Goal: among 14 films with (10-10) faces, one with a surface energy of 1.1 J/m², within 0.1 J/m². Candidates run one by one with PBEsol in the unnamed code.

The table gives the mean nearest-neighbour distance of each candidate, taken from earlier calculations.

| candidate | crystal structure | film | mean nearest-neighbour distance (Å) |
|---|---|---|---|
| WB3(10-10) | R-3m | 4.5 Å | 1.79 |
| Mg2Zn3CdO6(10-10) | P31m | 14.9 Å | 1.96 |
| Ru(10-10) | hcp | 9.3 Å | 2.59 |
| Mo2C(10-10) | P-31m | 9.0 Å | 2.05 |
| PbSnS2(10-10) | R-3m | 4.8 Å | 2.61 |
| Al3CoNi2(10-10) | P-3m1 | 14.0 Å | 2.41 |
| ThRh2(10-10) | P6_3/mmc | 16.2 Å | 2.69 |
| Sr3P2(10-10) | P-3m1 | 13.2 Å | 2.98 |
| Hf3As2S3(10-10) | P-62m | 12.3 Å | 2.47 |
| Ti2Ga(10-10) | P6_3/mmc | 3.9 Å | 2.58 |
| Hf2CO(10-10) | R-3m | 3.7 Å | 2.09 |
| CuAu2Sn3(10-10) | P-3m1 | 7.4 Å | 2.66 |
| AlAgO2(10-10) | R-3m | 5.8 Å | 1.89 |
| VP(10-10) | NiAs type | 13.4 Å | 2.34 |

In earlier results for films with (10-10) faces, the surface energy is mostly lower when the mean nearest-neighbour distance is larger. This is used to pick candidates. Beginning with WB3(10-10), the result is 3.8 J/m². The result is too high, so ThRh2(10-10) follows, its mean nearest-neighbour distance larger at 2.69 Å. Result 1.8 J/m². This is too high, so a crystal with a larger mean nearest-neighbour distance is taken next: Sr3P2(10-10), whose mean nearest-neighbour distance is 2.98 Å. It gives 1.1 J/m². It is within tolerance, so this is the crystal sought.